## Data on crystals that contain cadmium: selection by minimum direct gap

Among 11 crystals that contain cadmium, a crystal with a minimum direct gap of 1.9 eV, within 0.1 eV, is sought. Calculations with B3LYP in VASP are carried out for one candidate after another. Relaxation of the crystal structures had been carried out with PBEsol in advance.

The candidates are listed below together with their known mean atomic mass.

\begin{tabular}{lr}
\hline
candidate & mean atomic mass (u) \\
\hline
Mg4CdO5 (I-4m2) & 29.0 \\
In2CdS4 (spinel) & 67.2 \\
ZnCdTe2 (P-4m2) & 108.2 \\
Cd6SeS5 (P3m1) & 76.1 \\
CdSiN2 (P3m1) & 42.1 \\
CdHg2Te2Se (P3m1) & 141.3 \\
CdTiO3 (R3c) & 41.7 \\
RbCdH2I3O (Cc) & 74.6 \\
MgZn4Cd3O8 (Pm) & 46.9 \\
MgZn4CdO6 (P3m1) & 41.2 \\
Cd2SnPb2Te5 (R3m) & 139.6 \\
\hline
\end{tabular}

Earlier results for crystals that contain cadmium show that those with a higher mean atomic mass mostly have a smaller minimum direct gap. This was used to guide the choice of candidates.

The search begins with CdTiO3, which gives 4.5 eV. With the result too high, Cd2SnPb2Te5 is taken next, as its mean atomic mass of 139.6 u is higher. It gives 1.4 eV. A crystal with a lower mean atomic mass is required, as the last value is too low. ZnCdTe2, whose mean atomic mass is 108.2 u, yields 2.1 eV. Outcome of the search: no match found. The interval from 108.2 u to 139.6 u in mean atomic mass was pointed to by the data and by the selection rule, and no untried candidate is located there. The closest value, 2.1 eV, belongs to ZnCdTe2.